Setting the band gap of Mg2SnF6 (P-62m) through the strain along [0001] under uniaxial stress

To find the strain along [0001] under uniaxial stress for which the band gap of Mg2SnF6 (P-62m) is 3.768 eV (within 0.009 eV), I ran a series of LDA calculations in GPAW 26.7.0. Only -1, -0.5, 0, +0.5 and +1 % can be used as settings.

The first run, at −1 %, gives 3.592 eV. The value from the first run, taken at an end of the range, was too low. The settings left to try all lie on the same side of it. Of these, 0 % is next, with a result of 3.679 eV. A straight line through the last two runs reaches the target at about +1.02 %. The nearest available setting is +1 %, which gives 3.764 eV. This falls within the tolerance, which ends the search after three runs.